## Target mean nearest-neighbour distance for TiO (C2/m) through adjustment of the biaxial strain in the (001) plane

Using SevenNet-l3i5 in SevenNet, we look for the biaxial strain in the (001) plane at which the mean nearest-neighbour distance of TiO (C2/m) equals 2.0606 Å to within 0.0010 Å. Only the settings -1, 0, +1 and +2 % can be computed, and the search is restricted to these values.

We start at 0 % and obtain 2.0500 Å. The result so far is too low, and stretching a crystal usually moves its atoms apart. On that basis the search continues with +1 %, which returns 2.0570 Å.

We moved in the right direction, but not far enough. The next run is at +2 %, further on, and gives 2.0600 Å. Since this is within the tolerance, we stop here.

The following table gathers the runs described so far, in the sequence in which they were made.

```
strain (%),mean nearest-neighbour distance (Å)
0,2.0500
1,2.0570
2,2.0600
```